### Finding a crystal with a target transverse speed of sound among crystals of space group Cmmm that contain oxygen

Among 11 crystals of space group Cmmm that contain oxygen, find one with a transverse speed of sound of 2.62 km/s (tolerance 0.08 km/s). Calculations: MACE-MPA-0 in MACE, one candidate per run.

Each candidate's mean nearest-neighbour distance, from earlier calculations:

\begin{tabular}{lr}
\hline
candidate & mean nearest-neighbour distance (Å) \\
\hline
TaNiO4 & 1.98 \\
TaNbO4 & 2.02 \\
Mg5ZnO6 & 2.12 \\
ZrSi3O8 & 1.82 \\
NaLiTa2O6 & 2.09 \\
NaLaHf2O6 & 2.17 \\
TaSO & 2.19 \\
TaSeO & 2.24 \\
Hf2GeSnO8 & 2.00 \\
ZrSiO4 & 1.86 \\
YNbO4 & 2.05 \\
\hline
\end{tabular}

The choice uses a trend from earlier results for crystals of space group Cmmm that contain oxygen: where the mean nearest-neighbour distance is larger, the transverse speed of sound is mostly lower.

First candidate ZrSiO4, result 4.93 km/s. Since the value is too high, the next candidate is NaLaHf2O6, whose mean nearest-neighbour distance is larger (2.17 Å). Result: 3.43 km/s. Too high. A larger mean nearest-neighbour distance should help, so TaSeO (2.24 Å) comes next and yields 2.64 km/s. This crystal fits, so the search stops.